The density of crystals of three elements: finding a match to a target

Among 11 crystals of three elements, one with a density of 5.50 g/cm³, within 0.20 g/cm³, is sought. Candidates are calculated one at a time with PBE in the unnamed plane-wave code.

For all candidates the mean atomic mass is known beforehand:

```
candidate  structure  mean atomic mass (u)
RuWO4             Cm                  58.2
ZnCd3O4        P-43m                  58.3
WSi2C3          R-3m                  46.0
AlIn2As3       I-4m2                  80.2
MgCd2S3        P-3m1                  57.6
ZnBe2Te5        P3m1                  90.2
Mg3CdSe4       P-43m                  62.7
AlW3Mo          P4mm                 134.9
Be2Cd2S         P4mm                  55.0
Ta2Si2O         P4mm                  86.8
Ge2SnSe3      I4/mmm                  83.5
```

The choice is guided by earlier results for crystals of three elements: where the mean atomic mass is higher, the density is mostly higher as well. The search starts with Mg3CdSe4: 3.77 g/cm³. Too low. Moving to a higher mean atomic mass, the next candidate is AlIn2As3 (80.2 u), which yields 4.87 g/cm³. A linear estimate from the last two results points to a mean atomic mass of about 90.2 u. The nearest remaining candidate is ZnBe2Te5, at 90.2 u, which gives 5.53 g/cm³. This is the crystal that was looked for, and the search ends.